This entry documents a search among 13 crystals of space group R-3c for a minimum optical phonon frequency of 233.35 cm⁻¹ (tolerance 10.00 cm⁻¹), evaluating candidates individually with r2SCAN in VASP. Each candidate's volume per atom has already been calculated. The values are given in the table below.

```
candidate  volume per atom (Å³)
La2O3                      17.6
AlH3                        8.3
GaBO3                       8.6
Sr3As2                     37.3
TeO3                       11.5
VBO3                        9.0
CrBO3                       8.7
InF3                       14.6
InBO3                      10.5
ScBO3                      10.1
AlBO3                       7.9
Al2O3                       8.5
YAlO3                      10.1
```

The search draws on a tendency seen in earlier results for crystals of space group R-3c, where those with a larger volume per atom mostly have a lower minimum optical phonon frequency.

The first candidate is YAlO3, with a minimum optical phonon frequency of 40.47 cm⁻¹. This result is too low. A crystal with a smaller volume per atom is therefore next. This is AlBO3, with a volume per atom of 7.9 Å³. It gives 325.51 cm⁻¹. On a straight line through the last two points, the target corresponds to a volume per atom of approximately 8.6 Å³. The nearest remaining crystal, GaBO3 (8.6 Å³), gives 232.30 cm⁻¹. The result is close enough to 233.35 cm⁻¹, so this is the crystal that was looked for. The search took three runs.